At which share of N replaced by C does the lattice parameter c of ZrHfN2 (C2/m) come to 5.6326 Å, within 0.0010 Å? We run PET-OMat-S calculations in UPET 0.3.1 to find out. At present the workflow accepts just the settings 0, 6.25, 12.5 and 25 %.

We start at 6.25 % and get 5.6135 Å. This is too low, and one run does not show which way to go, so we make a second run at 12.5 %. It gives 5.6191 Å.

Drawing a straight line through the last two results, we expect the target at about 27.6 %. The closest setting we can use is 25 %, which gives 5.6327 Å. This lies within the tolerance, and the search closes after three runs.